For CoPt (P4/mmm), the pressure is varied until the change in volume per atom comes within 0.200 % of −5.029 %. All runs use PET-OMat-S in UPET. Only 1.5, 3, 4.5 and 6 GPa can be used as settings.

The first calculation is done at 1.5 GPa. It gives −1.041 %. The search began at the end of the range. That first value was too high. So the remaining settings all lie on one side. Next comes 3 GPa, which gives −2.422 %. The next setting comes from a straight line through the last two runs, which gives about 5.8 GPa. The nearest available choice is 6 GPa. The run there gives −5.834 %.

The target is bracketed by 3 GPa and 6 GPa. A run at 4.5 GPa, inside that range, gives −5.110 %. This lies close enough to the target of −5.029 %. The search stops after four runs. By interpolation, exactly −5.029 % corresponds to about 4.45 GPa.